Matching a target density within a set of crystals that contain magnesium

9 crystals that contain magnesium are candidates. Goal: density 5.20 g/cm³ within 0.09 g/cm³. The density of each is computed in turn with PBE in VASP.

Candidates, with mean atomic mass as already known:

```
candidate	structure	mean atomic mass (u)
MgH2SeO5	C2/c	21
Mg4ZnO5	C2/m	24
Mg3Al	P6_3/mmc	25
MgTi2O4	I4/mmm	26
MgAs2H4O8	P-1	20
Mg3Cd3TeS5	P31m	58
MgTe2	Pa-3	93
MgZn2Cu2O5	R3m	36
Mg7ZnO8	P2/m	23
```

Among crystals that contain magnesium, a higher mean atomic mass mostly goes with a higher density, according to earlier results. The search uses this. The first candidate is MgH2SeO5, with a density of 3.04 g/cm³. The value is too low. Mg3Cd3TeS5, with a higher mean atomic mass of 58 u, comes next and gives 3.71 g/cm³. That is too low. Next comes a crystal with a higher mean atomic mass: MgTe2, at 93 u. It gives 5.18 g/cm³. This crystal is the one sought. Search complete.